The aim of this series of runs is to find the biaxial strain in the (10-10) plane at which the in-plane stress of MnFe2 (CdI2 type) reaches −0.6 GPa, within 0.1 GPa. Each run is a SevenNet-0 calculation in SevenNet. Because runs are possible only at -1.5, -0.75, +0.75 and +1.5 %, any setting outside this list lies beyond what the data set can address.

The initial run is made at +0.75 % and gives 1.0 GPa.

The result up to here was too high. Given that more stretching needs more tensile stress, the appropriate next setting was −1.5 %, and it gave −0.8 GPa.

The target now lies between the results at −1.5 % and +0.75 %, so the next run is at −0.75 %, between the two, and gives −0.6 GPa.

The result falls within the tolerance around the target −0.6 GPa, which ended the search after three runs.